Search over biaxial strain in the (0001) plane for the wanted density of W2SeS3 (P-3m1)

We want the biaxial strain in the (0001) plane at which the density of W2SeS3 (P-3m1) comes to 8.768 g/cm³, give or take 0.030 g/cm³, and we are finding it with GFN1-xTB in tblite. Runs are only possible at -1.2, 0, +1.2 and +2.4 %.

First up is the run at +2.4 %, which gives 8.262 g/cm³. Our current value is too low, and stretching a crystal usually lowers its density. That tells us which side to search, so the next setting was 0 %, giving 8.589 g/cm³.

Drawing a straight line through the last two results puts the target near -1.3 %. We ran the closest available setting, -1.2 %, and got 8.765 g/cm³. That is within the tolerance, so the search ends here after three runs.